Which of 12 crystals of two elements has a Drude plasma energy of 6.254 eV, to within 0.200 eV? To answer this, the Drude plasma energy is calculated candidate by candidate with r2SCAN, using the unnamed code. As a preliminary step, the crystal structures had been relaxed with PBEsol, and these structures were then used unchanged. The following table lists the Fermi velocity of each candidate, as known from earlier calculations.

| candidate | structure | mean Fermi velocity (×10⁵ m/s) |
|---|---|---|
| ScPt | CsCl type | 8.490 |
| NiS | NiAs type | 3.643 |
| Ta2Ag | CdI2 type | 5.412 |
| RbN2 | I4/mmm | 3.445 |
| PdS | NiAs type | 4.353 |
| NiCu3 | P-6m2 | 5.730 |
| RbSe2 | I4/mmm | 2.905 |
| NiAs | NiAs type | 6.352 |
| PtTe | WC type | 5.388 |
| VB2 | P6/mmm | 5.199 |
| IrRu | P-3m1 | 5.636 |
| Ni3Si | Cu3Au type | 1.718 |

Since earlier results for crystals of two elements show a higher Drude plasma energy mostly accompanying a higher Fermi velocity, this relation serves as a guide in the search.

The calculation for Ni3Si, the first candidate, yields 1.978 eV. This is too low, so the next candidate should have a higher Fermi velocity. We choose NiCu3, whose Fermi velocity is 5.730 ×10⁵ m/s, and obtain 6.583 eV. The straight line through the last two results hits the target near 5.443 ×10⁵ m/s in Fermi velocity. Of the crystals left, Ta2Ag is nearest, with 5.412 ×10⁵ m/s. It comes out at 6.376 eV. That agrees with the target of 6.254 eV closely enough, so this is the crystal in question, and the search stops.